This section determines the biaxial strain in the (0001) plane at which Rh3Si2 (P-3m1) has an in-plane stress of −5.3 GPa, within 0.5 GPa, using LAK in VASP 6.6.1. Runs are restricted to -2, -1, +1 and +2 %, and no intermediate settings can be computed.

A first run at +1 % results in 2.9 GPa.

Because more stretching needs more tensile stress, a value that is too high calls for a move toward −1 %. The run there gives −2.7 GPa.

The last two runs, joined by a straight line, point to about −1.9 %. Taking the nearest setting, −2 %, gives −5.1 GPa.

The target of −5.3 GPa is met within the tolerance, and no further runs are needed.